## The shear modulus across crystals of space group Cm that contain carbon and how to locate a target value

Among 10 crystals of space group Cm that contain carbon, we look for a shear modulus of 66 GPa, within 4 GPa. The shear modulus of each candidate is calculated in turn, with MACE-MPA-0 in MACE 0.3.16. The following table gives the formation energy for each candidate, as obtained in earlier calculations.

```
candidate    formation energy (eV/atom)
Ta3W3C5                         -0.3251
GeSnPb5C5                        1.1756
GePb3C2                          1.0907
Si2GeSnC                         0.2975
Ta2RuCN2                        -0.4386
Hf7TaC5                         -0.7903
ZrTa3WC5                        -0.5753
Si3Ge3SnC                        0.2034
Zr2HfMoC2N2                     -0.7596
Ta3Si4Ge2C5                      0.0883
```

The search is guided by a trend seen in earlier results for crystals of space group Cm that contain carbon, where a higher formation energy mostly goes with a lower shear modulus.

1. We begin with Si2GeSnC, which gives 28 GPa.
2. To bring the result up, we pick a crystal with a lower formation energy, namely Ta3W3C5 at -0.3251 eV/atom. The calculation gives 136 GPa.
3. A linear estimate from the last two results points to a formation energy near 0.0784 eV/atom. The closest remaining candidate is Ta3Si4Ge2C5 (0.0883 eV/atom), which gives 68 GPa.

So this crystal fits the target within the tolerance, and we stop here.